Calculations with PBEsol in Quantum ESPRESSO are made, candidate by candidate, to find which of 13 crystals that contain boron reaches a minimum direct gap of 2.9 eV within 0.1 eV. The table below lists the formation energy of each candidate, taken from earlier calculations.

| candidate | formation energy (eV/atom) |
|---|---|
| B2SbP (P3m1) | 0.128 |
| B4PN3 (P-43m) | -0.664 |
| GaBSbP (P3m1) | -0.019 |
| InBSbP (R3m) | 0.122 |
| B4AsP3 (I-42m) | -0.331 |
| B6AsN5 (Cm) | -0.672 |
| Sr2BN2Cl (R-3m) | -1.554 |
| Al2B3As5 (R3m) | 0.038 |
| ScB2N3 (Cmc2_1) | -1.151 |
| Al2BAs2P (I-4m2) | -0.191 |
| In3BP4 (P-43m) | -0.065 |
| YSc3In2B3N9 (P31m) | -0.812 |
| GaInB2N4 (I-4) | -0.570 |

Among crystals that contain boron, a higher formation energy has mostly gone with a smaller minimum direct gap in earlier results. The choice of candidate is guided by this. For B4AsP3, the first candidate, a minimum direct gap of 1.3 eV is obtained. As the last value lies below the target, Sr2BN2Cl, with a lower formation energy of -1.554 eV/atom, follows. It yields 2.9 eV. This crystal is therefore the one sought, and the search ends after two runs.